The question here is at which biaxial strain in the (0001) plane the volume per atom of Nb3Al2Mo3 (R32) reaches 16.80 Å³, within 0.03 Å³. We answer it with PET-OMat-S calculations in UPET. Runs can be done at -2, -1, 0, +1 and +2 %, but not at any setting in between or beyond.

Our starting point is 0 %, which gives 16.50 Å³. The current result is too low. Given that stretching a crystal usually gives it more volume, the setting +1 % is the sensible next step, and it yields 16.65 Å³.

A straight line through the last two runs reaches the target at about +2.0 %. The nearest available setting is +2 %, which gives 16.81 Å³. That meets the target of 16.80 Å³. The search is complete after three runs.